At which share of Sc replaced by Al does the band gap of YSc4N5 (C2/m) come to 0.4 eV, within 0.1 eV? Calculations with PBEsol in SIESTA 5.4.2 answer this. The data set covers 0, 25, 50, 75 and 100 % and no intermediate settings.

At 25 %, the starting run gives 0.2 eV.

This is too low, and one run does not show which way to go, so a second run follows at 75 %. It gives 1.1 eV.

Results at 25 % and 75 % lie on either side of the target, so 50 %, lying between them, is next. It gives 0.5 eV.

This is within the tolerance, so the search ends here.

For exactly 0.4 eV, interpolation between the runs gives a setting of about 41.7 %.